Searching crystals of three elements for a chosen mean nearest-neighbour distance

The question was which of 11 crystals of three elements had a mean nearest-neighbour distance of 2.7312 Å, within 0.0300 Å. We calculated the mean nearest-neighbour distance one candidate at a time, with r2SCAN in the unnamed plane-wave code.

For every candidate the mean atomic mass was on hand from the start, listed in the table below.

```
candidate,structure,mean atomic mass (u)
Nb2W2C3,I4/mmm,84.2
AlGa3P4,R3m,45.0
Co2NiSi6,P-3m1,38.3
PdPtSi,I-4m2,109.9
NbPO5,P4/nmm,29.1
HfWO4,Pmn2_1,71.1
AuRhSn2,P-3m1,134.3
MgZn2O3,P6_3mc,33.8
Ta2WMo3,P4/mmm,138.9
TiAlNi2,Heusler,48.1
Si3Ge5Sn2,I-4m2,68.5
```

Earlier results for crystals of three elements showed that those with a higher mean atomic mass mostly had a larger mean nearest-neighbour distance. We used that to guide the choice.

Our first calculation was for Si3Ge5Sn2 and gave a mean nearest-neighbour distance of 2.4675 Å.

Since the result was below the target, we moved to a higher mean atomic mass and took PdPtSi (109.9 u), which gave 2.4638 Å.

Against the rule, PdPtSi ended up further from the target, a reminder that mean atomic mass was not everything. We carried on. To bring the value up, the next pick had a higher mean atomic mass. It was Ta2WMo3, whose mean atomic mass was 138.9 u, and the result was 2.7581 Å.

So this was the crystal we had been looking for.